Effective hole mass across crystals of three elements: search for a target value

Among 17 crystals of three elements, we look for an effective hole mass of 3.12 mₑ, to within 0.20 mₑ, running PBEsol in the unnamed code for one candidate after another. The band gap of each candidate is known from earlier calculations, as listed below.

```
candidate         band gap (eV)
WSnO5 (Pmc2_1)              1.3
Al5As4P (Imm2)              1.3
LiTaO3 (R-3)                4.5
Al3InO6 (R3)                3.7
Mg2GeO4 (P-3m1)             3.4
Na2TeO3 (Pma2)              2.5
Y3NbO7 (Pnma)               3.1
BSbO4 (I4_1/amd)            1.5
Si4GeC5 (I-4)               1.4
Ru3OsP8 (C2/m)              0.6
MgSn3O4 (P-1)               1.0
Sr4CaO5 (I4/m)              3.3
MgGeS3 (R-3)                0.8
Li2AuCl3 (P-3m1)            1.4
MgZn4O5 (I-4)               1.1
TiSiC2 (R3m)                1.2
Zr4S5O3 (Pm)                0.7
```

Among crystals of three elements, earlier results show that a larger band gap mostly goes with a larger effective hole mass, and the choice follows this.

Starting with Li2AuCl3 gives 1.17 mₑ. That is too low, so a crystal with a larger band gap is next: Y3NbO7, whose band gap is 3.1 eV. It gives 3.13 mₑ. With a result matching 3.12 mₑ, this crystal is the one looked for. It took two runs.